The mean nearest-neighbour distance of Zn2BrN (Pnma) as a function of biaxial strain in the (100) plane

The aim is to find the biaxial strain in the (100) plane that brings the mean nearest-neighbour distance of Zn2BrN (Pnma) to 2.0694 Å, to within 0.0010 Å. Calculations use MACE-MPA-0+D3(BJ) in MACE. Only the settings -2.4, -1.2, 0, +1.2 and +2.4 % are available for runs.

At 0 %, the first result is 2.0668 Å. The value so far is too low. Since stretching a crystal usually moves its atoms apart, the next run uses +1.2 %, which gives 2.0728 Å. Neither 0 % nor +1.2 %, which are neighbours among the available settings, gives a result within the tolerance, although 2.0694 Å lies between the two. Of these, 0 % is closer, with 2.0668 Å. A linear estimate places the target near +0.5 %.